The share of Si replaced by Sn at which the band gap of Si3Ge3N8 (Pm) reaches 1.081 eV, within 0.100 eV, is sought by calculations with vdW-DF-C09 in SIESTA. Runs are possible only at the following settings: 0, 33.3, 66.7 and 100 %.

A first run is made at 100 % and gives 0.334 eV.

The first run was made at one end of the available settings, and its value was too low. Only settings on one side remain, so 66.7 % was run next. It gave 1.047 eV.

This lies within the tolerance of the target, and the search is stopped here.